We search 10 crystals of space group R3m that contain nitrogen for a Young's modulus of 305.37 GPa within 8.00 GPa, calculating each candidate separately with PBEsol in the unnamed code.

Earlier calculations give the formation energy of each candidate, listed below.

| candidate | formation energy (eV/atom) |
|---|---|
| ZrHfN2 | -1.5262 |
| Y2ScAlN4 | -1.6220 |
| Ti2GaN | -1.3196 |
| YSc2In2N5 | -1.0868 |
| LiCSN | -0.3357 |
| AlGa4P2N3 | -0.4191 |
| HfAlCN | -0.8871 |
| VWN | -0.5937 |
| Al5AsP3N | -0.5055 |
| Ti2SiN | -1.3492 |

In earlier results, crystals of space group R3m that contain nitrogen whose formation energy is higher mostly show a Young's modulus that is lower. The choice of candidates relies on this. For VWN, the first candidate, the calculation yields 270.87 GPa. The result falls short of the target. We pick HfAlCN, with a lower formation energy of -0.8871 eV/atom, and obtain 284.35 GPa. A straight line through the last two results puts the target at a formation energy of about -1.3446 eV/atom. Among the remaining candidates, Ti2SiN comes nearest (-1.3492 eV/atom), and it gives 307.41 GPa. This crystal meets the target, and the search ends.